Which of the crystals that contain nickel has the wanted band gap

Search among 10 crystals that contain nickel for one with a band gap of 0.55 eV, with a tolerance of 0.04 eV. The band gap of each candidate is calculated in turn, with TASK in GPAW. The geometries used here come from an earlier relaxation with PBEsol.

Candidates and their known mean atomic mass:

| candidate | mean atomic mass (u) |
|---|---|
| YNiSb (half-Heusler) | 89.8 |
| NiP2 (C2/c) | 40.2 |
| TiNiSn (half-Heusler) | 75.1 |
| NiO (R-3m) | 37.3 |
| TiNiSi (half-Heusler) | 44.9 |
| HfNiSn (half-Heusler) | 118.6 |
| ZrNiSn (half-Heusler) | 89.5 |
| YNiBi (half-Heusler) | 118.9 |
| TiNiGe (half-Heusler) | 59.7 |
| K2NiO2 (I4/mmm) | 33.8 |

Previous data on crystals that contain nickel link a higher mean atomic mass to a smaller band gap in most cases, and that steers which candidate comes next. For TiNiSn, the first candidate, the calculated band gap is 0.64 eV. Too high. Next is ZrNiSn, which has a higher mean atomic mass (89.5 u), giving 0.72 eV. So the rule of thumb fails for ZrNiSn, whose result moved away from the target. Other factors besides mean atomic mass are at work, and the search continues. With the value too high, YNiSb comes next for its higher mean atomic mass of 89.8 u, and it gives 0.53 eV. Found it. This crystal meets the tolerance after three runs.